The task is to find, among 11 crystals of space group I4mm, a crystal with a formation energy of -1.04 eV/atom within 0.08 eV/atom. We calculate one candidate after another with PBEsol, using GPAW. The table below lists the mean nearest-neighbour distance for each candidate, taken from earlier calculations.

| candidate | mean nearest-neighbour distance (Å) |
|---|---|
| CaIrSi3 | 2.4990 |
| ZrHfPb2O6 | 2.1319 |
| LaIrGe3 | 2.5793 |
| TaSbS5 | 2.3520 |
| InCu2AuSn2 | 2.7099 |
| VMoO5 | 1.8080 |
| BaZn3Ga | 2.7691 |
| NiCu2AuSn2 | 2.5559 |
| Sr4Cu4Se2SOF4 | 2.3648 |
| TaNb2CN2 | 2.1618 |
| Ta3NbGe4Bi2Sb2 | 2.7584 |

Earlier results show a trend for crystals of space group I4mm. When their mean nearest-neighbour distance is larger, their formation energy is mostly higher as well, so I let this guide the choice.

1. We start with TaSbS5, whose formation energy comes out at -0.16 eV/atom.
2. Since the last value is too high, the next candidate is ZrHfPb2O6, with a smaller mean nearest-neighbour distance of 2.1319 Å. We obtain -2.54 eV/atom.
3. This is below the target, so we pick a crystal with a larger mean nearest-neighbour distance next: TaNb2CN2, with a mean nearest-neighbour distance of 2.1618 Å. It gives -1.00 eV/atom.

The search stops here, after three runs, because this crystal meets the target closely enough.